The task is to find the biaxial strain in the (0001) plane at which the mean nearest-neighbour distance of Zn3SeS2 (P3m1) reaches 2.357 Å, within 0.001 Å, using Stillinger-Weber calculations in LAMMPS 22 Jul 2025. Only the settings -1.5, 0, +1.5 and +3 % were available for the runs.

The first run, at 0 %, gives 2.365 Å. So far the result is too high, and because stretching a crystal usually moves its atoms apart, the search moves to −1.5 %. There the calculation gives 2.357 Å. With this value inside the tolerance, the search stops after two runs.